We want to find the share of Hf replaced by W at which Hf5C2N3 (C2/m) has a lattice parameter c of 7.877 Å, within 0.004 Å. The runs are done with PBEsol in Quantum ESPRESSO. Keep in mind that calculations are available only at 0, 6.67, 10 and 20 %, so the answer has to be one of these settings.

At 6.67 %, the first calculation yields 7.850 Å. Too low. To learn which direction helps, we make a second run at 0 % and obtain 7.875 Å. That is within the tolerance, which ends the search after two runs.